At which pressure does the density of In2Si2O7 (C2/m) come to 4.82 g/cm³, within a tolerance of 0.02 g/cm³? This is established through calculations with PET-OMat-S using UPET. The set of permitted settings comprises 0, 3, 6 and 12 GPa and nothing beyond these.

The search begins at 3 GPa, where the result is 4.93 g/cm³. The result so far is too high. The relation that pressure raises the density determines the side on which the search continues, and the calculation at 0 GPa yields 4.83 g/cm³. This value lies within the tolerance, and the search concludes.